This search looks for the biaxial strain in the (001) plane that gives ScInN2 (P-4m2) an effective hole mass of 1.177 mₑ, within 0.005 mₑ. Each run is a calculation with rSCAN in VASP. Runs were possible at a fixed set of values, namely -1, -0.5, 0, +0.5 and +1 %.

A first run at 0 % returns 1.126 mₑ. That is too low. A single run does not show which way to go, so a second run follows at +0.5 %. It gives 1.152 mₑ. Drawing a straight line through the last two results points to about +0.98 %. The closest setting we can use is +1 %. It gives 1.180 mₑ. That is within the tolerance, so the search ends here.